**Reaching a set Drude plasma energy in TiAl3 (I4/mmm) by adjusting the strain along [110] under uniaxial stress**

For TiAl3 (I4/mmm), the strain along [110] under uniaxial stress is varied until the Drude plasma energy reaches 4.34 eV within 0.01 eV. Each run is a PBEsol calculation in VASP 6.6.1. Results are available for -2, -1, 0, +1 and +2 %, and nowhere in between.

At 0 %, the starting run gives 4.23 eV. The value is below the target. With only one run, the direction is not yet known, so +1 % is tried next and gives 4.20 eV. Since the result moved in the wrong direction, -2 %, on the other side, is tried next and gives 4.34 eV. The run at -2 % meets the target with 4.34 eV. In total, three runs were needed.